**Finding the pressure that gives WBiI (P-6m2) a desired lattice parameter c**

We want to find the pressure at which WBiI (P-6m2) has a lattice parameter c of 14.9671 Å, to within 0.0300 Å, using rev-vdW-DF2 calculations in VASP. Calculations are available only at the following settings: 0, 1, 2 and 4 GPa.

The search opens with a run at 0 GPa, which gives 15.3216 Å.

With the result too high, we can rely on a simple physical fact: pressure usually shortens the lattice parameters. The setting that this suggests next is 1 GPa, and it gives 15.1255 Å.

A straight line through the last two runs reaches the target at about 1.8 GPa. The nearest available setting is 2 GPa, which gives 14.9796 Å.

This is close enough to 14.9671 Å to end the search, which took three runs in total.